We search among 10 crystals of space group R-3m for one with a density of 5.68 g/cm³. A difference of 0.04 g/cm³ is allowed. Each candidate is calculated in turn with r2SCAN+rVV10 in the unnamed code. We start from the mean atomic mass, which is known for all candidates:

```
candidate   mean atomic mass (u)
Li2Pd3SeO8                 38.58
As2Te2Se                   96.80
Sn2SeS                     87.11
Li2Pd3TeO8                 42.05
V2GaC                      45.90
Li2Pd3SO8                  35.23
Ti2GaC                     44.37
LaAgO2                     69.69
ZnCl2                      45.43
HfPd3                     124.44
```

Earlier results for crystals of space group R-3m show a pattern. Those with a higher mean atomic mass mostly have a higher density. We use this to choose the next candidate.

The first candidate is LaAgO2. Its density comes out as 6.02 g/cm³. Too high. We need a lower mean atomic mass, so we take V2GaC (45.90 u). It gives 6.45 g/cm³. The result for V2GaC moved away from the target, against the rule of thumb. So the mean atomic mass is not all that counts. We continue the search. Since the value is too high, the search moves to Li2Pd3SO8, whose mean atomic mass is lower at 35.23 u. Its result is 5.39 g/cm³. A linear estimate through the two most recent results gives a mean atomic mass of about 38.15 u. Of the candidates still available, Li2Pd3SeO8 lies nearest at 38.58 u, and its result is 5.68 g/cm³. So this is the crystal we were looking for.